# Finding the share of Ge replaced by Si that gives Ge4Sn (C2/m) the wanted mean nearest-neighbour distance

We're searching for the share of Ge replaced by Si that gives Ge4Sn (C2/m) a mean nearest-neighbour distance of 2.441 Å, plus or minus 0.005 Å, by running r2SCAN in the unnamed plane-wave code at several settings. We can only run the calculation at a fixed set of settings, namely 0, 12.5, 50, 87.5 and 100 %.

We start at 87.5 % and get 2.402 Å. We're below the target, and from one run we can't see which way to go. The next run, at 50 %, gives 2.438 Å. Since this is within the tolerance of the target value, there is no need for another run.